### Dependence of the volume per atom of Sc2AlInN4 (Cmmm) on strain along [100] under uniaxial stress

Target: a volume per atom of 11.243 Å³ ± 0.010 Å³ for Sc2AlInN4 (Cmmm). Parameter varied: strain along [100] under uniaxial stress. Method: PBE, VASP 6.6.1. The available settings are limited to -2, -1, 0, +1 and +2 %, and each run uses one of these.

The first run is made at 0 % and gives 11.182 Å³. At this stage the result is too low, and stretching a crystal usually gives it more volume. Setting +2 % is therefore run next. It gives 11.312 Å³. A straight line through the last two runs reaches the target at about +0.9 %. The nearest available setting is +1 %, which gives 11.247 Å³. The value is within the tolerance, which ends the search after three runs.